**A target effective electron mass among crystals that contain aluminium**

This section looks for a crystal among 12 crystals that contain aluminium whose effective electron mass is 0.205 mₑ, give or take 0.020 mₑ. Candidates are calculated one by one with RPBE in GPAW. Before these calculations, all structures were relaxed with PBEsol. Earlier calculations give the band gap of each candidate, as listed below.

```
candidate	band gap (eV)
ScAlBi2O6 (P-6m2)	1.33
ScAl2GaO6 (R3)	4.86
AlInAs2 (R3m)	0.72
Al2GaIn3As3P3 (Cm)	0.66
AlInBN3 (P2_1)	2.40
AlGa2N3 (P6_3mc)	2.66
AlGaIn2O6 (P-6m2)	1.98
YAl2Ga4InN8 (Cm)	1.76
GaAlN2 (C2)	2.28
AlGa2P2N (Imm2)	0.51
InAlSb2 (P3m1)	0.57
YAlN2 (C2)	2.02
```

The choice is guided by earlier results for crystals that contain aluminium: those whose band gap is larger mostly have an effective electron mass that is larger.

1. The search opens with AlGaIn2O6, and its effective electron mass is 0.244 mₑ.
2. The last result is too high, which points to a crystal with a smaller band gap. For YAl2Ga4InN8, with 1.76 eV, we get 0.191 mₑ.

It therefore matches the target of 0.205 mₑ, and the search is complete.